We look for the share of Ga replaced by Al at which Ga2PN (Pmn2_1) has a lattice parameter b of 6.1888 Å, within 0.0020 Å, using PBEsol calculations in VASP. Calculations are available only at the following settings: 0, 25, 50, 75 and 100 %.

We start at 0 % and obtain 6.1557 Å. Starting at an extreme setting gave a value below the target. The remaining candidates therefore all lie on one side, and 25 % is tried next. The result is 6.1598 Å. Continuing in the same direction, the run at 50 % yields 6.1691 Å. The direction was right, the step too small. A run at 100 %, further on, gives 6.1960 Å. The last two runs, joined by a straight line, point to about 87 %. The run at 75 %, the nearest setting, gives 6.1897 Å. The result is close enough to the target of 6.1888 Å, and the search stops here.